This section locates, by PBEsol calculations in GPAW 26.7.0, the share of C replaced by Ge for which the Debye temperature of C (diamond) equals 2240 K within 90 K. Calculations are available only at 0, 25, 62.5, 75 and 100 %.

The calculation at 25 %, the starting point, gives 1059 K. Since the result falls short of the target and the direction of change is not yet known, a second run follows at 75 %, yielding 432 K. We reverse direction to 0 %, since the previous step led away from the target. This gives 2231 K. This result lies within the tolerance, which ends the search after three runs.